Which of 11 crystals that contain gallium has a minimum direct gap of 2.65 eV, within 0.06 eV? We calculate the minimum direct gap for one candidate at a time. Each run uses HSE06+D3 in VASP.

For all candidates, the mean atomic mass is known in advance. It is listed below.

| candidate | structure | mean atomic mass (u) |
|---|---|---|
| Ga8Se5S3 | P3m1 | 65.55 |
| Ga2SnI6 | R3 | 113.28 |
| GaTe | R-3m | 98.66 |
| GaSe | P-6m2 | 74.35 |
| MgGa2Se4 | R-3m | 68.52 |
| GaS | R-3m | 50.89 |
| Ga2Se5 | C2/m | 76.33 |
| Ga2TeSe | P-6m2 | 86.50 |
| Ga2TeSe | P3m1 | 86.50 |
| GaSe | R-3m | 74.35 |
| GaBN2 | P-6m2 | 27.14 |

For crystals that contain gallium, earlier results link two properties. A higher mean atomic mass mostly comes with a smaller minimum direct gap. We pick candidates with this in mind.

1. The first calculation is for Ga2TeSe (P-6m2). It gives 1.02 eV.
2. The result is below the target. The next candidate should have a lower mean atomic mass. We take GaS, whose mean atomic mass is 50.89 u. It gives 2.68 eV.

The result is close enough to the target. This crystal is the answer.